### Search among crystals of space group Imm2 that contain sulfur for a target maximum zone-centre phonon frequency without LO shift

Target: a maximum zone-centre phonon frequency without LO shift of 534.4 cm⁻¹, within 10.0 cm⁻¹. Candidates: 13 crystals of space group Imm2 that contain sulfur. Each is calculated in turn with PBEsol in VASP. Mean nearest-neighbour distance for each candidate, from earlier calculations:

<table>
<tr><th>candidate</th><th>mean nearest-neighbour distance (Å)</th></tr>
<tr><td>Cu2SiSeS2</td><td>2.20</td></tr>
<tr><td>Al2Se2S</td><td>2.29</td></tr>
<tr><td>CdHg2S3</td><td>2.53</td></tr>
<tr><td>ZnCd2Hg2S5</td><td>2.47</td></tr>
<tr><td>Zn5TeSe3S</td><td>2.44</td></tr>
<tr><td>ZnCd4Se2S3</td><td>2.47</td></tr>
<tr><td>Cd5TeSe2S2</td><td>2.59</td></tr>
<tr><td>MgZn2SeS2</td><td>2.37</td></tr>
<tr><td>Zn2CdSeS2</td><td>2.39</td></tr>
<tr><td>Zn2BeSe2S</td><td>2.29</td></tr>
<tr><td>MgZn2Se2S</td><td>2.41</td></tr>
<tr><td>Cd2HgSeS2</td><td>2.55</td></tr>
<tr><td>Zn5TeSeS3</td><td>2.39</td></tr>
</table>

For crystals of space group Imm2 that contain sulfur, earlier results indicate that the maximum zone-centre phonon frequency without LO shift is mostly lower where the mean nearest-neighbour distance is larger. The search uses this to decide which candidate to try. First candidate: Zn5TeSe3S, with 291.3 cm⁻¹. The result is below the target. Al2Se2S has a smaller mean nearest-neighbour distance (2.29 Å) and is tried next. It gives 477.4 cm⁻¹. The last two results, joined by a straight line, point to a mean nearest-neighbour distance of about 2.24 Å. Cu2SiSeS2, at 2.20 Å, is the closest left. It gives 532.2 cm⁻¹. This is the crystal searched for. The search ends.